Task: among 10 crystals that contain phosphorus, identify one whose volume per atom is 23.6 Å³ to within 0.4 Å³. The volume per atom is obtained with PET-OMat-S+D3(BJ) calculations in UPET 0.3.1, one crystal at a time. Each candidate's mean atomic mass is already available and is listed here.

| candidate | structure | mean atomic mass (u) |
|---|---|---|
| AlB3As2P2 | Cm | 34 |
| Ga3AsP2 | P3m1 | 58 |
| Al2GaInP4 | R3m | 45 |
| Al4As3P | Amm2 | 45 |
| Zn2PCl | P3m1 | 49 |
| Ga3In3SbP5 | P31m | 69 |
| In3AsP2 | Cm | 80 |
| AlB2PN2 | P-6m2 | 18 |
| Al6Ga2P7N | Cm | 33 |
| GaIn2P3 | P3m1 | 65 |

Earlier results for crystals that contain phosphorus show that those with a higher mean atomic mass mostly have a larger volume per atom. This guides the choice. Starting with Al4As3P, the calculated volume per atom is 22.1 Å³. Too low, so Ga3AsP2 is tried next, with its higher mean atomic mass of 58 u. Result: 21.1 Å³. Against expectation, Ga3AsP2 moved away from the target. The mean atomic mass is therefore not decisive on its own. The search continues. Since the value falls short of the target, we choose a higher mean atomic mass: Ga3In3SbP5 (69 u), which gives 24.1 Å³. Linearly, the target corresponds to a mean atomic mass of about 67 u. Among the remaining crystals, GaIn2P3, with 65 u, is nearest. It gives 23.8 Å³. This crystal therefore meets the requirement, which ends the search.